For GaIn3Se3S (P3m1), the in-plane stress is to be brought to −0.85 GPa, within 0.08 GPa, by choice of biaxial strain in the (0001) plane. Each run is a calculation with PBE+D3(BJ) in Quantum ESPRESSO 7.5. Only the following settings are available for calculation: -1, -0.5, +0.5 and +1 %.

The search begins at +0.5 %, where the value is 0.41 GPa. The current result is too high. It is known that more stretching needs more tensile stress. The search therefore moves to −0.5 %, which yields −0.43 GPa. A straight line through the last two runs reaches the target at about −1.00 %. The nearest available setting is −1 %, which gives −0.88 GPa. The tolerance is met, so no further run is needed.